Search over 13 crystals that contain aluminium for a longitudinal speed of sound of 10.396 km/s within 0.300 km/s. Method: PET-OMat-S+D3(BJ) in UPET 0.3.1, one candidate per run.

Each candidate's mean atomic mass is known beforehand and given below.

```json
[
  {"candidate": "InAlN2 (P-4m2)", "mean atomic mass (u)": 42},
  {"candidate": "AlGaInSb3 (Pm)", "mean atomic mass (u)": 96},
  {"candidate": "AlIn3Sb2P2 (Amm2)", "mean atomic mass (u)": 85},
  {"candidate": "Al2Ga2In2Sb5As (Pm)", "mean atomic mass (u)": 92},
  {"candidate": "AlGaB2N4 (Cm)", "mean atomic mass (u)": 22},
  {"candidate": "AlHO2 (Pa-3)", "mean atomic mass (u)": 15},
  {"candidate": "AlGa2In2P5 (R3m)", "mean atomic mass (u)": 55},
  {"candidate": "AlInS3 (R3c)", "mean atomic mass (u)": 48},
  {"candidate": "Al3In3Sb2As3P (P31m)", "mean atomic mass (u)": 77},
  {"candidate": "Y2ScAlN4 (P2/m)", "mean atomic mass (u)": 38},
  {"candidate": "AlGa4InSb6 (R3)", "mean atomic mass (u)": 96},
  {"candidate": "AlGaCu2Te4 (I-4)", "mean atomic mass (u)": 92},
  {"candidate": "Sc3AlIn2N6 (P2/m)", "mean atomic mass (u)": 40}
]
```

Among crystals that contain aluminium, a higher mean atomic mass has mostly gone with a lower longitudinal speed of sound in earlier results, and the choice follows this.

The first run, for AlIn3Sb2P2, gives 4.225 km/s.

Below the target, so a lower mean atomic mass is needed: AlHO2, at 15 u, gives 10.580 km/s.

AlHO2 meets the target with 10.580 km/s, after two runs.